This memo describes a search for the share of Ga replaced by Al at which Ga2In3P5 (I-4m2) has a density of 4.289 g/cm³, within 0.030 g/cm³. Each run is a calculation with SevenNet-0 in SevenNet. Only the settings 0, 25, 50, 75 and 100 % can be used for the calculations.

A first run at 0 % gives 4.420 g/cm³.

The starting setting sat at the edge of what is available, and the value it produced is too high. That leaves only settings on one side. Running 25 % next gives 4.274 g/cm³.

This is within the tolerance, so the search ends here after two runs.

If one interpolates between the runs, the 4.289 g/cm³ mark would be hit at roughly 22.4 %.